**Determination of the biaxial strain in the (001) plane at which Sr2ZnS3 (Pnma) attains a given volume per atom**

For Sr2ZnS3 (Pnma), the volume per atom depends on the biaxial strain in the (001) plane. The aim is to find the setting that gives 23.5 Å³ within a tolerance of 0.1 Å³, and PET-OMAD-S calculations in UPET 0.3.1 are used for this. The settings at which a calculation may be performed are restricted to -2.4, -1.2, 0, +1.2 and +2.4 %.

A starting value of 22.8 Å³ is obtained at 0 %. It is known that stretching a crystal usually gives it more volume. With the current value too low, the setting is therefore moved to +1.2 %, and 23.1 Å³ is obtained. If the last two points are joined by a straight line, the target is met at roughly +2.8 %. At +2.4 %, the nearest setting that can be used, the result is 23.5 Å³. The target of 23.5 Å³ is thus met within the tolerance, and the search is complete after three runs.